This section finds the biaxial strain in the (100) plane at which the mean nearest-neighbour distance of Hf2V2CN3 (C2/m) comes to 2.113 Å, within 0.001 Å, using calculations with MACE-MPA-0 in MACE. Calculations are available only at 0, +1, +2 and +3 %.

Starting at 0 %, the result is 2.107 Å. So far the value is too low. It is known that stretching a crystal usually moves its atoms apart, and this points to +1 % as the next setting. The calculation there gives 2.109 Å.

A straight line through the last two runs reaches the target at about +3.0 %. The nearest available setting is +3 %, which gives 2.117 Å. A linear estimate from the two latest runs gives about +2.0 %. Running at +2 %, the closest available setting, yields 2.113 Å. The result is within the tolerance, and with that the search is complete after four runs.

The table below lists all of these runs in the order in which they were made.

\begin{tabular}{lr}
\hline
strain (\%) & mean nearest-neighbour distance (Å) \\
\hline
0 & 2.107 \\
1 & 2.109 \\
3 & 2.117 \\
2 & 2.113 \\
\hline
\end{tabular}